# A worked search: the maximum gap near the Fermi level of aluminium-doped crystals

Which of 13 aluminium-doped crystals had a maximum gap near the Fermi level of 2.82 eV, within 0.10 eV? To find out, we calculated the maximum gap near the Fermi level of one candidate at a time, using PBEsol in Quantum ESPRESSO.

Before starting, we collected the distance to the site's neighbours of every candidate from earlier calculations, as shown in the following table.

| candidate | crystal structure | defect | mean distance to neighbours (Å) |
|---|---|---|---|
| SiGeO4 | Cmmm | Al-doped, +1% biaxial strain in the (001) plane, cell of 24 atoms | 1.887 |
| HfSi2SnO8 | I-4m2 | Al-doped, cell of 36 atoms | 1.747 |
| ZrNiSn | I-4m2 | Al-doped, −1% biaxial strain in the (001) plane, cell of 24 atoms | 2.576 |
| WSnO5 | C2 | Al-doped, cell of 28 atoms | 1.934 |
| Si2GeN4 | Cc | Al-doped, cell of 28 atoms | 1.881 |
| ZnO | zinc blende | Al-doped, cell of 32 atoms | 1.800 |
| Cd3Se2S | P3m1 | Al-doped, cell of 36 atoms | 2.429 |
| Si2Ge3SnN8 | Imm2 | Al-doped, cell of 28 atoms | 2.003 |
| ZrHfSi2O8 | I-4m2 | Al-doped, cell of 36 atoms | 1.733 |
| Si3Ge3N8 | P-6 | Al-doped, cell of 28 atoms | 1.844 |
| InGaZnO4 | R3m | Al-doped, cell of 28 atoms | 1.826 |
| Si2Ge | P3m1 | Al-doped, cell of 24 atoms | 2.429 |
| Si4GeC5 | P3m1 | Al-doped, cell of 40 atoms | 1.971 |

Among aluminium-doped crystals, a larger distance to the site's neighbours had mostly gone together with a smaller maximum gap near the Fermi level in earlier results. This pattern helped us decide which candidate to try.

1. We started with Al-doped ZrNiSn. Its maximum gap near the Fermi level was 0.53 eV.
2. The result was below the target. We therefore picked Al-doped Si2Ge3SnN8, with a smaller distance to the site's neighbours of 2.003 Å, and got 2.16 eV.
3. The last two results defined a straight line, which met the target at a distance to the site's neighbours of about 1.771 Å. We chose Al-doped HfSi2SnO8 (1.747 Å) as the closest match and obtained 2.81 eV.

With 2.81 eV, Al-doped HfSi2SnO8 reached the target, so we stopped after three runs.